### Adjustment of the maximum atomic spin moment of V3C2F (P-4m2) by variation of the biaxial strain in the (001) plane

For V3C2F (P-4m2), the biaxial strain in the (001) plane is to be found at which the maximum atomic spin moment comes to 0.525 μB, with a tolerance of 0.010 μB. The runs are done with PBE in VASP. Runs may be carried out at -2.4, -1.2, 0, +1.2 and +2.4 %, and at no other settings.

A starting run at 0 % yields 0.654 μB. This lies above the target. To see which way to go, a second run is made at -2.4 %, which gives 0.525 μB. The result lies close enough to the target, and no further runs are needed. In total, two runs were made.